The aim is to find the biaxial strain in the (110) plane at which Zr2SiGeO8 (I-4m2) has a volume per atom of 11.81 Å³, to within 0.02 Å³. Each run uses SevenNet-l3i5 in SevenNet. Calculations are available only at -1, 0, +1 and +2 %.

Run one is made at +2 % and gives 11.94 Å³. So far the result is too high. It is known that stretching a crystal usually gives it more volume. The search therefore moves to 0 %, which gives 11.76 Å³. A straight line through the last two runs reaches the target at about +0.6 %. The nearest available setting is +1 %, which gives 11.85 Å³. No setting meets the tolerance. The target of 11.81 Å³ lies between the results for 0 % and +1 %, which are neighbouring settings, but neither result is close enough. The closer is +1 %, with 11.85 Å³. A straight line between the two results reaches the target at about +0.6 %.